At which biaxial strain in the (11-20) plane does MgCdSe2 (P3m1) reach a mean nearest-neighbour distance of 2.612 Å, within 0.001 Å? We answer this with PBE calculations in GPAW. The available settings are -0.75, 0, +0.75 and +1.5 %, and runs are limited to these.

The first run, at +1.5 %, gives 2.633 Å. Next comes 0 %, chosen because stretching a crystal usually moves its atoms apart and the value so far is too high. This run gives 2.620 Å. Next, a linear estimate: about -0.92 %. The nearest available setting is -0.75 %, and it gives 2.612 Å. This lies within the tolerance of the target, so the search ends after three runs.